We look for a band gap of 1.24 eV, within 0.20 eV, among 15 crystals that contain hafnium. The candidates are calculated one after the other with PBEsol, run in CP2K. Before we begin, it helps to see what is known. Earlier calculations give the following mean nearest-neighbour distances for the candidates.

| candidate | mean nearest-neighbour distance (Å) |
|---|---|
| HfAlTlP2 (P-4m2) | 2.634 |
| Ba2HfSe2S2 (I4/mmm) | 2.749 |
| HfO2 (rutile) | 2.067 |
| HfTiO4 (Pmn2_1) | 1.880 |
| HfTiGe2O8 (Immm) | 1.943 |
| ZrHf2GeO8 (I-42m) | 1.946 |
| HfRu3 (Cu3Au type) | 2.764 |
| ZrHfO4 (C2/m) | 2.050 |
| HfCdN2 (P3m1) | 2.166 |
| ZrHf2TiO8 (Cm) | 1.997 |
| HfW (CsCl type) | 2.857 |
| HfPtSi4 (Amm2) | 2.589 |
| ZrHf3O8 (Amm2) | 2.054 |
| HfSi2GeO8 (P3) | 1.663 |
| HfVNi2 (P4/mmm) | 2.533 |

Among crystals that contain hafnium, a larger mean nearest-neighbour distance has mostly gone with a smaller band gap in earlier results. This helps us decide which candidate to try. First in line is ZrHfO4. The calculated band gap is 4.12 eV. We are above the target, so the next crystal should have a larger mean nearest-neighbour distance. HfAlTlP2 fits, with 2.634 Å, and gives 0.00 eV. Drawing a straight line through the last two results, we expect the target near a mean nearest-neighbour distance of 2.458 Å. The closest remaining candidate is HfVNi2 at 2.533 Å, and it gives 0.00 eV. Too low. To bring the value up, we move to a smaller mean nearest-neighbour distance. The next candidate is HfCdN2 with 2.166 Å, and it gives 1.17 eV. This crystal meets the target of 1.24 eV. The search took four runs.